To find which of 9 crystals that contain germanium reaches a maximum zone-centre phonon frequency without LO shift of 197.66 cm⁻¹ within 10.00 cm⁻¹, the candidates are calculated one after another with VASP at the PBE level.

For each of the candidates, the bulk modulus has already been calculated in earlier work, and these values are collected in the table below.

```
candidate  structure  bulk modulus (GPa)
GeSnS2           R3m               36.37
Ru4Si3Ge          R3              197.25
GeSn        wurtzite               45.64
Si7Ge          P-4m2               85.40
Si2Ge3Sn       I-4m2               61.57
Ni3Si2Ge        Pmmn              157.64
Ge5C3          P-43m              121.69
CoNiSiGe        Pmm2              164.25
Ge2SnPb        P-4m2               39.84
```

Earlier results for crystals that contain germanium show that those with a higher bulk modulus mostly have a higher maximum zone-centre phonon frequency without LO shift, and this trend guided the choice of candidates. The first calculation, for Ni3Si2Ge, returns 372.46 cm⁻¹. Too high a result leads next to Si7Ge, whose bulk modulus of 85.40 GPa is lower, and the calculation gives 492.36 cm⁻¹. The result for Si7Ge has moved away from the target, contrary to the rule of thumb, so the bulk modulus is evidently not all that matters. Because the last value is too high, Ge2SnPb is chosen next for its lower bulk modulus of 39.84 GPa, yielding 199.24 cm⁻¹. As this result meets the target within the tolerance, this crystal is the one being looked for, and the search was complete after three runs.